This record follows a search through 15 crystals that contain ruthenium for a net spin moment per atom of 0.269 μB, within 0.040 μB. Each candidate is calculated in turn with PBEsol, using Quantum ESPRESSO 7.5. For each candidate, the density of states near the Fermi level from earlier calculations is as follows.

```
candidate	DOS within 0.2 eV of the Fermi level (states/eV per atom)
Fe2PdRu (Pmmm)	1.1
InRuF4 (P-43m)	1.0
Ti2Ta2NiRu5 (P4mm)	0.7
YRu3Pb2 (P6/mmm)	1.1
CrAlRu2 (Heusler)	0.8
Co2Ag3Ru (P2/m)	1.1
Co3Ni2Ru (Pmmm)	1.3
Co3Cu2Ru (Pmmm)	1.0
MnCoRu2 (P3m1)	1.2
La2GaRuO6 (P4/mmm)	0.3
TaCrRu2N4 (P3m1)	0.8
SrRuO3 (I4/mcm)	0.5
NaLaRu2O6 (Imm2)	0.7
ScTaFeRu (P4mm)	0.4
CoNi2Ru (P-6m2)	1.4
```

The choice is guided by what earlier results show for crystals that contain ruthenium: where the density of states near the Fermi level is higher, the net spin moment per atom is mostly larger as well.

Starting with CoNi2Ru, we obtain 0.700 μB.

Since the result exceeds the target, the next choice is InRuF4, whose density of states near the Fermi level of 1.0 states/eV per atom is lower. It yields 0.580 μB.

The result lies above the target, so the search moves to a lower density of states near the Fermi level. Ti2Ta2NiRu5, at 0.7 states/eV per atom, gives 0.055 μB.

Too low. Moving to a higher density of states near the Fermi level, the search takes CrAlRu2, at 0.8 states/eV per atom, which returns 0.261 μB.

The search therefore ends with this crystal.